Finding the biaxial strain in the (10-10) plane that gives La2Se2S (P-6m2) a wanted volume per atom

This section searches for the biaxial strain in the (10-10) plane that brings the volume per atom of La2Se2S (P-6m2) to 33.734 Å³, within 0.030 Å³. All runs use PET-OMat-S+D3(BJ) in UPET. Our runs are limited to the settings -1.5, -1, -0.5 and 0 %.

At -1.5 %, our first run yields 33.412 Å³.

So far the result is too low. We know that stretching a crystal usually gives it more volume. This points to -0.5 %, which yields 33.748 Å³. Since the value is within the tolerance, the search ends.